The density of PbTe (rock salt) should come to 8.11 g/cm³, within 0.03 g/cm³. I searched for the share of Te replaced by S that does this, using LDA in CP2K 2026.2. The calculations can only be done at 0, 25, 50, 75 and 100 %, so those are the values to pick from.

At 75 %, the result was 8.24 g/cm³.

That was above the target, and one run can't show the direction. A second run at 25 % gave 8.51 g/cm³.

Drawing a straight line through the last two points gives about 99 %. The closest I could run was 100 %, which gave 8.12 g/cm³.

This lies within the tolerance of the target. The search took three runs.